Which of 11 films that contain silicon has a work function of 3.93 eV, within 0.04 eV? To find out, the work function is calculated for one candidate at a time with PBEsol in the unnamed code.

Before the search begins, it helps to recall the mean nearest-neighbour distance of each candidate, which earlier calculations have already provided. These values are given in the following table.

```
candidate,crystal structure,film,mean nearest-neighbour distance (Å)
WMoSi3Ge(010),Amm2,9.1 Å,2.53
NiPtSi(100),I-4m2,3.9 Å,2.35
ThFe2Si2(100),I4/mmm,8.0 Å,2.38
Ni4SiGe(100),Pmn2_1,3.7 Å,2.36
CoSi2(111),fluorite,15.3 Å,2.29
WSiO4(100),Cmmm,12.7 Å,1.82
W3Si5Ge(010),Fmm2,20.5 Å,2.56
NiRuSi2(100),Pmn2_1,6.0 Å,2.28
ThRhSi3(100),I4mm,4.2 Å,2.53
Co2PdPtSi4(010),–,"12 Å, Pd at the surface",2.29
Y2Al3SiSn(010),Cm,10.3 Å,2.72
```

Among films that contain silicon, a larger mean nearest-neighbour distance has mostly gone together with a smaller work function in earlier results, and the search uses this to decide which candidate to try. The search begins with Ni4SiGe(100), which yields 4.82 eV. Because the last value is too high, the next candidate should have a larger mean nearest-neighbour distance. W3Si5Ge(010), at 2.56 Å, is chosen and yields 4.41 eV. Being above the target, the result points toward a larger mean nearest-neighbour distance, so we calculate Y2Al3SiSn(010) (2.72 Å) and find 3.96 eV. Because this result meets the target of 3.93 eV within the tolerance, this crystal is the one the search was after.